This section searches 10 films with (11-20) faces that contain arsenic for one with an electron affinity of 4.27 eV, to within 0.04 eV. Candidates are calculated one at a time with HSE06@PBE in GPAW. All structures entering these calculations had previously been relaxed with PBEsol. Earlier calculations provide the band gap of each candidate, and the table below summarises them.

```
candidate            crystal structure                    film  band gap (eV)
Al2SbAs(11-20)                    P3m1                   6.3 Å            1.1
Al2BAs3(11-20)                    P3m1                   9.5 Å            1.1
Al2AsP(11-20)                     P3m1                   3.9 Å            2.9
AlAs(11-20)                   wurtzite                  10.0 Å            2.2
Ga2In2Sb3As(11-20)                   –  9 Å, As at the surface            1.5
KMgAs(11-20)                    P6_3mc                   4.5 Å            1.6
Al4Ga2Sb3As3(11-20)                  –  9 Å, As at the surface            1.4
GaAlAs2(11-20)                    P3m1                  10.0 Å            1.9
Al2GaAsP2(11-20)                  P3m1                   3.9 Å            2.7
Mg2AsI(11-20)                      R3m                   4.4 Å            2.6
```

Earlier results suggest a useful rule for films with (11-20) faces that contain arsenic: where the band gap is larger, the electron affinity is mostly smaller. The search followed this rule in choosing candidates.

The search begins with GaAlAs2(11-20), for which the calculation gives 3.74 eV.

The value falls short of the target, and the search therefore moves to a smaller band gap. For Al4Ga2Sb3As3(11-20), with a band gap of 1.4 eV, the result is 3.86 eV.

As this is below the target, the next candidate is Al2SbAs(11-20), whose band gap of 1.1 eV is smaller. Its calculation yields 4.30 eV.

The result agrees with the target of 4.27 eV within the tolerance, and the search among the crystals ends here.